Our goal here: a density of 7.11 g/cm³ for MoSe2 (P6_3/mmc), within 0.03 g/cm³, by choosing the right biaxial strain in the (0001) plane. All runs are done with LDA in Quantum ESPRESSO. The settings we are able to run are -3, -1.5, 0, +1.5 and +3 %, and no others.

The first run, at 0 %, gives 7.28 g/cm³. The result so far is too high. Since stretching a crystal usually lowers its density, the next run uses +1.5 %, which gives 7.11 g/cm³. That is close enough to 7.11 g/cm³, and the search ends after two runs.